Tuning the in-plane stress of BaS (rock salt) by biaxial strain in the (001) plane

This search aimed to find the biaxial strain in the (001) plane that brings the in-plane stress of BaS (rock salt) to −1.73 GPa, within 0.30 GPa. All runs used PBE+D3(BJ) in GPAW. Runs were only possible at -2, -1, +1 and +2 %.

We started at +2 %, which gave 1.99 GPa. Because more stretching needs more tensile stress and the last result was too high, the next setting followed directly: −1 %. Its run gave −1.22 GPa.

This moved toward the target without reaching it, so we continued to −2 %. The result was −2.62 GPa. Neither −2 % nor −1 % gave a result within the tolerance, although −1.73 GPa lay between their results and no setting exists between them. The nearer one was −1 %, at −1.22 GPa. Interpolating linearly gave roughly −1.4 % for the target.